A search among crystals of four elements for a chosen band gap

The search covered 15 crystals of four elements, and the aim was a band gap of 2.63 eV, within 0.10 eV. The band gap was obtained for each candidate in turn with PBE in CP2K. The table below lists the formation energy of the candidates, taken from earlier calculations.

| candidate | structure | formation energy (eV/atom) |
|---|---|---|
| La2HfPbO6 | R-3 | -2.902 |
| CsNaTa2O6 | P4/mmm | -2.566 |
| RbKLa2Te4 | C2/m | -1.502 |
| SiSn2PbO8 | C2 | -1.418 |
| Si3Ge2SnC2 | Pm | 0.214 |
| HfNbCN | P4/mmm | -1.210 |
| Zr2TiMoSi8 | P2 | -0.521 |
| ScAlCu2O4 | P2/m | -2.161 |
| AlInSbN | R3m | -0.004 |
| Al6Sb3As2P | P31m | -0.314 |
| HfZn2SiO6 | R3 | -2.318 |
| TaWMoP3 | R3 | -0.686 |
| YGa3InN5 | Imm2 | -0.224 |
| HfTaMo2Si4 | Pmmm | -0.217 |
| GaAuTeS | R3m | -0.294 |

In choosing among the candidates, use was made of earlier results for crystals of four elements: those with a higher formation energy had mostly shown a smaller band gap.

For CsNaTa2O6, the first candidate, the band gap was 2.05 eV. The result fell short of the target, and a candidate with a lower formation energy was chosen, La2HfPbO6 at -2.902 eV/atom. This gave 2.59 eV. This crystal was therefore the one sought, and the search ended after two runs.